Using the pressure to reach a given lattice parameter c for HfTi2Pb3O9 (Cmmm)

At what pressure does the lattice parameter c of HfTi2Pb3O9 (Cmmm) reach 3.9913 Å, to within 0.0030 Å? We answer this with calculations using r2SCAN in VASP 6.6.1. The set of available settings is limited to 0, 2, 4 and 8 GPa.

We start at 0 GPa, which gives 4.0196 Å. The value so far is too high. Since pressure usually shortens the lattice parameters, the next setting should be 2 GPa, which gives 4.0061 Å. From a straight line through the two most recent points, the target lies near 4.2 GPa. At 4 GPa, the nearest available setting, the result is 3.9930 Å. The target of 3.9913 Å is met within the tolerance, and the search ends here.

The table below lists every run described above, in the order in which they were carried out.

```
pressure (GPa)   c (Å)
0               4.0196
2               4.0061
4               3.9930
```